**K6Si2O7 (P2_1/c): the density as a function of the biaxial strain in the (100) plane**

For K6Si2O7 (P2_1/c), the density is to be brought to 2.470 g/cm³, within 0.007 g/cm³, by varying the biaxial strain in the (100) plane. Calculations with PBE in VASP supply the values. Only the settings 0, +1.5, +3 and +4.5 % can be computed.

A first calculation at 0 % yields 2.511 g/cm³.
So far the result is too high. It is known that stretching a crystal usually lowers its density. The search therefore moves to +1.5 %, which gives 2.466 g/cm³.
This meets the tolerance. The search is complete.
Exactly 2.470 g/cm³ would correspond, by interpolation, to about +1.37 %.